**Finding the biaxial strain in the (110) plane that gives K2HF (P4/mmm) a chosen volume per atom**

For K2HF (P4/mmm), we search for the biaxial strain in the (110) plane that brings the volume per atom to 20.671 Å³, allowing a deviation of 0.070 Å³. All runs use r2SCAN in the unnamed code. Only the following settings are available for runs: 0, +1, +2 and +3 %.

Starting at 0 %, we find 20.160 Å³. Because stretching a crystal usually gives it more volume, a result that is too low points toward +1 %. Running at +1 %, we obtain 20.491 Å³.

The linear estimate from the last two runs is about +1.5 %. The nearest setting we can use is +2 %, and it yields 20.823 Å³. Between +1 % and +2 %, which are adjacent settings, the result crosses the target of 20.671 Å³. Neither of them is within the tolerance, however. Of the two, +2 % comes closest with 20.823 Å³. Drawing a straight line between the two results, we would expect the target at about +1.5 %.